The question addressed here is which pressure brings the band gap of TiCoSb (half-Heusler) to 1.999 eV, to within 0.005 eV, and it is answered by a series of B3LYP calculations with PySCF 2.15.1. All calculations start from crystal structures that had been relaxed beforehand with PBEsol. Only the settings 0, 2, 4 and 8 GPa are admissible in the runs, which means that the search proceeds over these values alone.

At 2 GPa, the starting point of the search, the result is 2.014 eV. The first value is above the target, and to learn which direction to take, we perform a second run at 4 GPa, where the result is 2.036 eV.

Drawing a straight line through the two most recent results, we estimate that the target is reached near 0.6 GPa. We therefore run at 0 GPa, the closest available setting, and obtain 1.991 eV. Since 0 GPa and 2 GPa are adjacent settings whose results bracket the target of 1.999 eV, and neither result falls within the tolerance, the search closes without success. The best available choice is 0 GPa, at 1.991 eV, and the straight line joining the two results meets the target at about 0.7 GPa.